### Selecting from crystals of space group P-4m2 that contain oxygen by formation energy

Calculations with PBE+U in VASP 6.6.1, done for one candidate at a time, are used to find which of 13 crystals of space group P-4m2 that contain oxygen has a formation energy of -1.220 eV/atom, within 0.050 eV/atom.

Below, each candidate appears with its known mean atomic mass.

| candidate | mean atomic mass (u) |
|---|---|
| Li3Mn8O16 | 27 |
| BaMn4O6 | 41 |
| Li3V8ZnO16 | 27 |
| Zn3CdNi8O16 | 37 |
| MnZn3Fe8O16 | 34 |
| ZnCo2Ni9O16 | 35 |
| Cr4Fe7CoO16 | 33 |
| Ni9Cu3O16 | 35 |
| VZn3Fe8O16 | 34 |
| Zn3Fe8CoO16 | 34 |
| Mn7Cd4CoO16 | 41 |
| Li4TiV3O10 | 22 |
| Mn5Zn3Ni4O16 | 34 |

For crystals of space group P-4m2 that contain oxygen, earlier results point to a trend: a higher mean atomic mass mostly comes with a higher formation energy. The choice of candidates follows it.

Starting with Li4TiV3O10, the calculation gives -2.636 eV/atom. Too low. Moving to a higher mean atomic mass, the next choice is Zn3CdNi8O16 (37 u), which yields -1.201 eV/atom. The target of -1.220 eV/atom is met within the tolerance by this crystal, and no further candidates are needed.